## Identification of a crystal with a given effective electron mass among crystals of four elements

Among 16 crystals of four elements, one is sought whose effective electron mass equals 0.761 mₑ to within 0.030 mₑ. Candidates are calculated in turn with r2SCAN, using VASP.

The band gap of each candidate, known from earlier calculations, is listed in the table below.

| candidate | structure | band gap (eV) |
|---|---|---|
| Li8TiSnO8 | Amm2 | 4.103 |
| K2CaSiO4 | I-42m | 3.949 |
| YScIn2N4 | P2/m | 2.190 |
| CsScNb2O7 | P4/mmm | 1.473 |
| YGa2BN4 | P3m1 | 2.065 |
| LuAlGa2O6 | R3 | 3.894 |
| Sr2Ca2As2O | I4/mmm | 1.617 |
| ZrSi3Ge2N8 | C2 | 2.394 |
| Zr2HfSiO8 | Immm | 3.059 |
| AlInCu2S4 | P-3m1 | 1.460 |
| BiSbTe2S | Cm | 0.737 |
| Ba2Na2CS | P-6m2 | 0.540 |
| Ti2ZnGeO6 | R3 | 1.638 |
| Zn2Hg3Se2S3 | Cm | 0.376 |
| LaHfNO2 | Pmma | 1.703 |
| BaSr2Zr3O9 | P-3m1 | 3.810 |

For crystals of four elements, previous results indicate that the effective electron mass is mostly larger where the band gap is larger. The choice of the next candidate is based on this trend.

The first calculation concerns K2CaSiO4, and the result is 0.511 mₑ. Being too low, this result points to a crystal with a larger band gap. The choice falls on Li8TiSnO8 (4.103 eV), which yields 0.773 mₑ. The calculation for Li8TiSnO8 gives 0.773 mₑ, which satisfies the target of 0.761 mₑ. In all, two runs were made.